We want to find the share of Hg replaced by Cd at which HgTe (zinc blende) attains a lattice parameter a of 6.4778 Å, to within 0.0009 Å. This is done with a series of calculations using Stillinger-Weber in LAMMPS 22 Jul 2025. The settings available for the runs are limited to 0, 25, 50, 75 and 100 %.

A first calculation at 25 % returns 6.4639 Å. The result is too low, but a single run leaves the direction open. A second calculation at 0 % gives 6.4600 Å. The direction proved wrong, so we go to the other side, to 50 %, where the result is 6.4691 Å. A straight line through the last two runs reaches the target at about 98 %. The nearest available setting is 100 %, and there the result is 6.4780 Å. This lies within the tolerance of the target, so the search ends here.

The table below lists all of the runs described above, in the order in which they were made.

```
share replaced (%)	a (Å)
25	6.4639
0	6.4600
50	6.4691
100	6.4780
```